Which of 13 crystals of space group I4/mmm reaches a density of 4.73 g/cm³, within 0.40 g/cm³? To answer this, the density is computed with PBEsol in Quantum ESPRESSO 7.5 for one candidate at a time.

Each candidate's mean atomic mass is already known and serves as a guide. The values are listed below.

```
candidate  mean atomic mass (u)
Hf3CN2                     95.9
Nb3Au2                    134.5
Zr2Cu                      82.0
Ni2Cu2Ru                   69.1
CoNi4Si10                  38.3
La2TeS2                    93.9
K2SrTa2O7                  53.3
LaPd2P2                    82.7
CaPd2P2                    63.0
BaAl2Si2                   49.5
Li2GeN2                    22.9
YGaIn2N4                   55.5
SrFe2As2                   69.8
```

Earlier results for crystals of space group I4/mmm indicate that a higher mean atomic mass mostly goes with a higher density, and the workflow uses this to choose among the candidates.

1. The search starts with Hf3CN2, and the calculation gives 13.65 g/cm³.
2. With the last result too high, Li2GeN2 is chosen next for its lower mean atomic mass of 22.9 u. Its calculation gives 2.65 g/cm³.
3. Following a straight line through the previous two results, the target should lie at a mean atomic mass near 36.7 u. Of the crystals not yet calculated, CoNi4Si10 (38.3 u) is closest, giving 4.95 g/cm³.

With this value the crystal meets the requirement, and no further candidates need to be calculated.